Among 11 crystals that contain germanium, I looked for one with a maximum zone-centre phonon frequency without LO shift of 1378.94 cm⁻¹ (within 30.00 cm⁻¹), calculating the candidates one after another with PET-OMat-S in UPET. The table below gives the mean atomic mass of each candidate, which is already available.

| candidate | mean atomic mass (u) |
|---|---|
| CoPd3Ge2 (Amm2) | 87.24 |
| SiGe5N8 (Pm) | 35.95 |
| Ge3Sn (P-3m1) | 84.15 |
| NbGaGeC (P3m1) | 61.82 |
| Sc2GeTe3Se (Imm2) | 89.19 |
| AgPd2Ge (Heusler) | 98.34 |
| ZrGeH3 (Cmcm) | 33.38 |
| Ge7SnPb6 (C2) | 133.59 |
| Cs2Ge2Br3Cl3 (P-4m2) | 75.71 |
| Si2Ge5C3 (R3m) | 45.54 |
| FeNiGe2 (Pmn2_1) | 64.95 |

Earlier results for crystals that contain germanium show that those with a higher mean atomic mass mostly have a lower maximum zone-centre phonon frequency without LO shift, which helps guide the choice of the next candidate. First up is Ge7SnPb6, with a result of 192.93 cm⁻¹. The result is too low, so a crystal whose mean atomic mass is lower comes next. That is Si2Ge5C3 (45.54 u), which gives 727.86 cm⁻¹. As the result lies below the target, the search continues with ZrGeH3, where the mean atomic mass is lower at 33.38 u, and obtains 1388.09 cm⁻¹. That matches the target of 1378.94 cm⁻¹, and the search ends after three runs.